The goal is a uniaxial stress of 3.957 GPa for SiC (R3m), with a tolerance of 0.500 GPa. We vary the strain along [11-20] under uniaxial stress and calculate each case with Vashishta in LAMMPS. The available settings are limited to -1.6, -0.8, +0.8 and +1.6 %. Other settings cannot be computed.

At +1.6 %, the starting point, the value comes out as 5.104 GPa. Here the result is too high. Since more stretching needs more tensile stress, we can tell where to look rather than guess. The next run uses +0.8 %, and it yields 2.624 GPa. The settings +0.8 % and +1.6 % are neighbours, and the target of 3.957 GPa lies between their results. Neither result is within the tolerance, though. The closest is +1.6 %, with 5.104 GPa. A straight line between the two results reaches the target at about +1.23 %.